Which of 8 crystals that contain tungsten has a maximum zone-centre phonon frequency without LO shift of 431.48 cm⁻¹, within 4.00 cm⁻¹? To answer this, we calculate the maximum zone-centre phonon frequency without LO shift of one candidate after another with r2SCAN+D3(BJ)-ATM in the unnamed plane-wave code.

We have at our disposal the mean atomic mass of each candidate, listed in the table below.

| candidate | structure | mean atomic mass (u) |
|---|---|---|
| WMoSe4 | Pmmn | 99 |
| WSeS | Pm | 98 |
| W3SeS5 | Cm | 88 |
| WMoSeS3 | P3m1 | 76 |
| WMoSe4 | P-6m2 | 99 |
| WS2 | P6_3/mmc | 83 |
| WSe2 | P6_3/mmc | 114 |
| NbWS4 | P-6m2 | 67 |

Earlier results for crystals that contain tungsten show that those with a higher mean atomic mass mostly have a lower maximum zone-centre phonon frequency without LO shift. This guides the choice of the next candidate. We begin with WSeS, for which the calculation gives 424.51 cm⁻¹. Since the value is too low, the next candidate should have a lower mean atomic mass. We choose W3SeS5 (88 u), which gives 430.39 cm⁻¹. The result matches the target of 431.48 cm⁻¹ within the tolerance, so this is the crystal we were looking for.